At which biaxial strain in the (010) plane does the strain normal to the plane of Na2Ga2Te3Se (Fmm2) reach 1.51 %, within 0.10 %? This is answered with PBEsol calculations in VASP 6.6.1. Calculations can be carried out only at the following settings: -2.4, -1.2, +1.2 and +2.4 %.

The search starts at +1.2 %, which gives −0.66 %. So far the result is too low, and a crystal that is stretched in a plane usually gets thinner across it. This points to −1.2 % as the next setting, which yields 0.74 %. A straight line through the last two runs reaches the target at about −2.5 %. The nearest available setting is −2.4 %, which gives 1.52 %. That result lies within the tolerance, so the search stops here after three runs.